# Locating a crystal with a specified work function among films with (100) faces that contain tellurium

Which of the 12 films with (100) faces that contain tellurium has a work function of 3.04 eV, to within 0.08 eV? The work function is calculated for one candidate at a time with r2SCAN in the unnamed code.

Each candidate's mean nearest-neighbour distance has already been calculated. The values are summarised in the table below.

| candidate | crystal structure | film | mean nearest-neighbour distance (Å) |
|---|---|---|---|
| La4InTe3(100) | I4/mmm | 16.0 Å | 3.2031 |
| Cu3SbTe4(100) | I-42m | 15.1 Å | 2.5637 |
| ThSbTe(100) | P4/nmm | 6.6 Å | 3.1430 |
| La2SbTe3(100) | P4/nmm | 6.6 Å | 3.1339 |
| Cu2SiTe3(100) | Imm2 | 8.4 Å | 2.5158 |
| LaScTe(100) | P4/nmm | 6.7 Å | 3.1192 |
| Cu2GeTeS2(100) | Imm2 | 5.9 Å | 2.2868 |
| In3SbTe2(100) | Immm | 8.6 Å | 2.9194 |
| ZrGeTe(100) | P4/nmm | 5.8 Å | 2.8378 |
| Cu2SnTe3(100) | Imm2 | 8.6 Å | 2.5689 |
| Sc5GeTe4(100) | I4/m | 18.2 Å | 2.7587 |
| Ni3Te2(100) | P2_1/m | 12.2 Å | 2.5003 |

In earlier results for films with (100) faces that contain tellurium, crystals whose mean nearest-neighbour distance is larger mostly have a work function that is smaller. This trend steers the search.

1. The search starts with La2SbTe3(100). Its work function comes out at 4.18 eV.
2. Since the value is too high, La4InTe3(100) is tried next because of its larger mean nearest-neighbour distance of 3.2031 Å. Its result is 3.06 eV.

That matches the target within the tolerance, and the search stops.